# Search among films that contain tin for a target surface energy

Calculations with PBE in VASP are made for one candidate at a time, to find which of 10 films that contain tin has a surface energy of 0.255 J/m² within 0.030 J/m².

For each candidate, the mean nearest-neighbour distance from earlier calculations is shown in the table.

| candidate | crystal structure | film | mean nearest-neighbour distance (Å) |
|---|---|---|---|
| CdSn2Te3(10-10) | P-3m1 | 7.8 Å | 2.934 |
| InAuSn(11-20) | P3m1 | 9.4 Å | 2.813 |
| SnSe2(001) | Fd-3m | 5.5 Å | 2.636 |
| Ni2AuSn(110) | Heusler | 6.6 Å | 2.636 |
| NiAgSn2(10-10) | P-3m1 | 14.3 Å | 2.626 |
| GeSn(11-20) | NiAs type | 6.2 Å | 2.824 |
| SnSiO4(110) | I4_1/amd | 7.0 Å | 1.742 |
| CoSn2(101) | I4/mcm | 4.2 Å | 2.634 |
| SnSb(100) | I-4m2 | 6.1 Å | 3.106 |
| GeSn2C(11-20) | P3m1 | 7.9 Å | 2.294 |

Among films that contain tin, a lower surface energy is mostly seen where the mean nearest-neighbour distance is larger, according to earlier results. This guides the selection.

1. A surface energy of 0.472 J/m² is obtained for the first candidate, GeSn(11-20).
2. The value lies above the target. The next candidate, SnSb(100), has a larger mean nearest-neighbour distance (3.106 Å) and yields 0.210 J/m².
3. From a linear estimate through the last two results, the target corresponds to a mean nearest-neighbour distance of about 3.058 Å. The closest remaining candidate is CdSn2Te3(10-10), with 2.934 Å, which yields 0.245 J/m².

The target is met by this crystal, so no further candidates are examined.